# Which of the crystals that contain scandium has the wanted linear thermal expansion coefficient at 300 K

There are 13 crystals that contain scandium to choose from. We want one with a linear thermal expansion coefficient at 300 K of 9.35 ×10⁻⁶/K, give or take 0.30 ×10⁻⁶/K. We calculate one candidate at a time with PBEsol in VASP 6.6.1. For each candidate, the Debye temperature is already known from earlier calculations. The table shows these values.

```
candidate      structure  elastic Debye temperature (K)
Sc2InN3            P-3m1                            672
Y3ScNi4Bi4         P-43m                            297
BaScGeH            P-6m2                            287
YScN2               P3m1                            458
ScAlAu2          Heusler                            198
ScAlN2              P3m1                            630
ScNi           CsCl type                            401
ScRu           CsCl type                            366
ScTiN2            P4/mmm                            945
ScRh3         Cu3Au type                            415
ScNiSb      half-Heusler                            409
ScHfCo4Si4          Cmmm                            536
Sc6In2CN           Fm-3m                            534
```

Earlier results for crystals that contain scandium show a trend. Those with a higher Debye temperature mostly have a smaller linear thermal expansion coefficient at 300 K. I used this to choose the next candidate.

The first candidate is ScAlN2. Its linear thermal expansion coefficient at 300 K comes out as 3.36 ×10⁻⁶/K. The result is below the target. The next candidate should have a lower Debye temperature. We choose BaScGeH, at 287 K. It gives 14.29 ×10⁻⁶/K. A straight line through the last two results puts the target at a Debye temperature of about 442 K. Of the crystals left, YScN2 comes closest, at 458 K. It gives 5.63 ×10⁻⁶/K. The last two results give a linear estimate of about 385 K for the Debye temperature. Among those left, ScNi is nearest, at 401 K. It gives 12.05 ×10⁻⁶/K. From the last two results, a straight line suggests a Debye temperature near 425 K. We take ScRh3, whose Debye temperature is 415 K. The result is 9.29 ×10⁻⁶/K. This is within the tolerance. So this crystal is the one, found after five runs.